**Selecting among crystals with the half-Heusler structure that contain arsenic by their volumes per atom**

The aim is to find, among 12 crystals with the half-Heusler structure that contain arsenic, one with a volume per atom of 16.77 Å³ to within 0.20 Å³. I compute the volume per atom for one candidate at a time using r2SCAN in VASP.

I use the known mean atomic mass of the candidates, given below, to guide the search.

```
candidate  mean atomic mass (u)
PdSiAs                     69.8
LiZnAs                     49.1
HfRhAs                    118.8
TaRuAs                    119.0
NiSiAs                     53.9
ZnAuAs                    112.4
YPtAs                     119.6
TiRhAs                     75.2
InIrAs                    127.3
ZrCoAs                     75.0
FeSiAs                     53.0
TiCoAs                     60.6
```

In earlier results for crystals with the half-Heusler structure that contain arsenic, candidates with a higher mean atomic mass mostly showed a larger volume per atom. I choose the next candidate accordingly. The first candidate is FeSiAs, for which I obtain 13.82 Å³. Since the value is too low, the next candidate should have a higher mean atomic mass. I take TiRhAs (75.2 u), which yields 16.77 Å³. TiRhAs reaches the target with 16.77 Å³, after two runs in total.